The question addressed here is which strain along the line at right angles to a shortest lattice vector under uniaxial stress gives GaTe (single layer) an electron affinity of 4.08 eV, with a tolerance of 0.02 eV. The answer is obtained from WC calculations in PySCF. All calculations were performed on structures that had been relaxed beforehand with PBE. Calculations are available only at the following settings: 0, +1.5, +3 and +6 %.

At 0 %, the starting point, the calculation returns 3.96 eV.

With the first run placed at the limit of the range and its value below the target, the choice of direction is fixed. The workflow proceeds to +3 %, for which the result is 4.08 eV. As this lies within the tolerance, the search terminates here.